For CdS (zinc blende), find the biaxial strain in the (001) plane that gives a minimum direct gap of 0.847 eV, within 0.008 eV. Method PBEsol, program FLEUR. The input structures are PBE relaxed structures. Settings other than 0, +1, +2 and +3 % cannot be run.

The first setting, 0 %, gives 0.903 eV. Value too high at the extreme setting of the first run. That leaves settings on one side only. Next: +2 %, giving 0.790 eV. The last two points, joined by a straight line, give about +1.0 %. Closest available is +1 %, giving 0.845 eV. This is within tolerance, and the search ends after three runs.